Which of 10 crystals of space group I4/mmm that contain gold has a c-axis product of resistivity and mean free path of 12.364 ×10⁻¹⁶ Ω m², within 0.400 ×10⁻¹⁶ Ω m²? Candidates are calculated one at a time with PBEsol in the unnamed plane-wave code.

Earlier calculations give the volume per atom of each candidate:

```
candidate	volume per atom (Å³)
ScAu2	17.83
Hf2Au	19.83
AuPd3	15.13
AuPt2	15.66
YAu2	20.19
Cu2AgAu	14.11
Au	17.00
TaAu2	16.97
InAu3	17.90
Au3Pd	16.33
```

In earlier results on crystals of space group I4/mmm that contain gold, volumes per atom and c-axis products of resistivity and mean free path mostly rise together, a larger volume per atom going with a larger c-axis product of resistivity and mean free path. The search relies on this. The first candidate is YAu2, with a c-axis product of resistivity and mean free path of 13.866 ×10⁻¹⁶ Ω m². To lower the result, Hf2Au is tried, with a smaller volume per atom of 19.83 Å³. It gives 21.745 ×10⁻¹⁶ Ω m². Hf2Au runs against the heuristic: its result lies further from the target. Other factors than volume per atom matter, so the search continues. To lower the result, AuPt2 is tried, with a smaller volume per atom of 15.66 Å³. It gives 7.065 ×10⁻¹⁶ Ω m². From a straight line through the last two runs, the target lies near a volume per atom of 17.17 Å³. Au (17.00 Å³) is nearest among the rest and gives 8.504 ×10⁻¹⁶ Ω m². The result lies below the target, so the search moves to a larger volume per atom. InAu3, at 17.90 Å³, gives 12.703 ×10⁻¹⁶ Ω m². This is the crystal being looked for. The search ends after five runs.